Which of 12 crystals of two elements has a mean nearest-neighbour distance of 2.5533 Å, within 0.0400 Å? We calculate the mean nearest-neighbour distance for one candidate at a time with LDA in VASP.

For guidance we use the mean atomic mass, which is known for all candidates:

| candidate | structure | mean atomic mass (u) |
|---|---|---|
| Co3Cu2 | Immm | 60.78 |
| LiO | P6_3/mmc | 11.47 |
| TaAl2 | Cmmm | 78.30 |
| WO3 | P2_1/c | 57.96 |
| CuAu | Amm2 | 130.26 |
| MnFe3 | C2/m | 55.62 |
| Ru2N | R-3m | 72.05 |
| CoAg | WC type | 83.40 |
| Mn2Fe3 | C2/m | 55.48 |
| VZn3 | Cu3Au type | 61.77 |
| CaPd | CsCl type | 73.25 |
| TiB2 | P6/mmm | 23.16 |

The search is guided by earlier results for crystals of two elements: where the mean atomic mass is higher, the mean nearest-neighbour distance is mostly larger too. The first candidate is Ru2N. Its mean nearest-neighbour distance comes out as 2.1032 Å. We need a higher value and therefore a higher mean atomic mass. The next candidate, CuAu (130.26 u), yields 2.5725 Å. This crystal meets the target of 2.5533 Å, and the search stops here.